The question here is which of 11 crystals of space group Fm-3m that contain chlorine has a Debye temperature of 206.7 K, within 3.0 K. The Debye temperature is calculated one candidate at a time with PBEsol in GPAW.

The following table shows the volume per atom of the candidates, which is known from earlier calculations.

| candidate | volume per atom (Å³) |
|---|---|
| Cs2NaSbCl6 | 30.6 |
| Cs2NaLaCl6 | 32.4 |
| Cs2WCl6 | 28.6 |
| Cs2InAgCl6 | 27.9 |
| Cs2LiGaCl6 | 25.2 |
| CsGaCl3 | 27.7 |
| Cs2PtCl6 | 29.3 |
| Rb2WCl6 | 26.3 |
| K2CuAsCl6 | 23.9 |
| Li8I7Cl | 24.8 |
| Cs2RuCl6 | 28.5 |

Earlier results for crystals of space group Fm-3m that contain chlorine show that those with a larger volume per atom mostly have a lower value of the Debye temperature. This was used to guide the choice of candidates. The search starts with K2CuAsCl6, which gives 259.8 K. This is too high, so the next candidate has a larger volume per atom: CsGaCl3, with 27.7 Å³. It gives 204.9 K. This matches the target of 206.7 K within the tolerance, so the search among the crystals ends here.